## Dependence of the maximum zone-centre phonon frequency without LO shift of Al2O3 (R-3c) on pressure

This section determines the pressure for which the maximum zone-centre phonon frequency without LO shift of Al2O3 (R-3c) is 797.31 cm⁻¹ within 3.00 cm⁻¹. All runs use LDA in CP2K 2026.2. Runs are available at 0, 5, 10 and 15 GPa and at no intermediate or further settings.

The run at 15 GPa is the first and gives 819.36 cm⁻¹.

With the first run at the edge of the range giving too high a value, the search could only move in one direction. 10 GPa was therefore used next and gave 798.55 cm⁻¹.

The result is within the tolerance, which ends the search. In total, two runs were needed.